At which pressure does the mean nearest-neighbour distance of Si3N4 (P6_3/m) reach 1.7481 Å, within 0.0020 Å? Calculations with RPBE in Quantum ESPRESSO answer this. Runs can be performed at 0, 5, 10 and 20 GPa and at no other setting.

At 10 GPa, the first result is 1.7263 Å. The value so far is too low. Since pressure usually brings the atoms closer together, the next setting is 0 GPa, which gives 1.7487 Å. The result is within the tolerance, so the search stops here, after two runs.